Among 11 crystals that contain silicon, one is sought whose effective hole mass equals 1.89 mₑ, to within 0.07 mₑ. Candidates are calculated one after another with LDA, using Quantum ESPRESSO. Prior to these calculations, the structures were relaxed with PBEsol.

The band gaps of the candidates are known from previous calculations and are given below.

| candidate | band gap (eV) |
|---|---|
| Y2SiGeO7 (Cm) | 4.39 |
| Si2GeSnO8 (Pmmm) | 2.10 |
| Si2GeSnO8 (P-1) | 2.46 |
| Si2GeN4 (R3m) | 2.44 |
| SiP2O7 (P6_3/m) | 6.00 |
| HfSiC2 (P6_3mc) | 1.01 |
| HfSiC2 (P3m1) | 1.19 |
| ZnSiN2 (R3m) | 0.80 |
| NaLiSi4N6 (Cm) | 4.55 |
| Ca2SiO4 (I4/mmm) | 4.20 |
| Hf2SiN4 (Cc) | 2.22 |

The choice of candidates rests on earlier findings for crystals that contain silicon, according to which their band gaps and effective hole masses mostly increase together. Starting with HfSiC2 (P3m1), the calculated effective hole mass amounts to 0.92 mₑ. The value lies below the target. The next candidate is therefore Si2GeSnO8 (P-1), with a larger band gap of 2.46 eV, and its calculation yields 1.34 mₑ. A straight line through the last two results places the target at a band gap of about 4.12 eV. Among the remaining candidates, Ca2SiO4 comes nearest, with 4.20 eV, and gives 1.12 mₑ. The calculation for Ca2SiO4 departs from the target rather than approaching it. This indicates that other factors besides the band gap play a part. The search goes on. As the result is too low, SiP2O7 is chosen next, its band gap of 6.00 eV being larger. It produces 1.85 mₑ. Accordingly, this is the crystal sought, and no further candidates need to be examined.